The objective was a maximum instantaneous d-shell moment of 0.931 μB, within 0.040 μB, from one of 13 crystals that contain nickel. Candidates were calculated one after another in w2dynamics with PBEsol+DMFT. Structural relaxation had been done separately, with r2SCAN. The DMFT results are for the paramagnetic state at 600 K.

The table below records the maximum lasting d-shell moment of each candidate, as obtained in earlier calculations.

| candidate | max. lasting moment of a d shell (μB) |
|---|---|
| GaNi5As (P4/mmm) | 0.049 |
| Zr6NiSn2 (P-62m) | 0.038 |
| Co3NiSi3Ge (R3) | 0.080 |
| VNiO3 (R-3) | 1.808 |
| Al2Ni2CuAg5 (Pm) | 0.417 |
| NiTe2 (CdI2 type) | 0.069 |
| In3Ni2Ag (Cmmm) | 0.064 |
| Al2Ni5Cu (I4/mmm) | 0.133 |
| Al3CoNiRu (P3m1) | 0.202 |
| V3Ni (Pm-3n) | 0.303 |
| NiSiGe (half-Heusler) | 0.026 |
| Ni2Pt2SiGe (P4mm) | 0.000 |
| NiRu (P4/nmm) | 0.159 |

For crystals that contain nickel, earlier results indicated that the maximum instantaneous d-shell moment was mostly larger where the maximum lasting d-shell moment was larger. The search made use of this.

Run one was done for Al2Ni5Cu and gave 1.002 μB. The value was above the target. Zr6NiSn2 followed, with a smaller maximum lasting d-shell moment of 0.038 μB, and yielded 1.074 μB. With Zr6NiSn2, the value moved away from the target even though the maximum lasting d-shell moment suggested otherwise. The search continued with this in mind. Since the value exceeded the target, Ni2Pt2SiGe was chosen for its smaller maximum lasting d-shell moment of 0.000 μB. The result was 0.955 μB. This crystal fulfilled the target, 0.931 μB, and the search ended after three runs.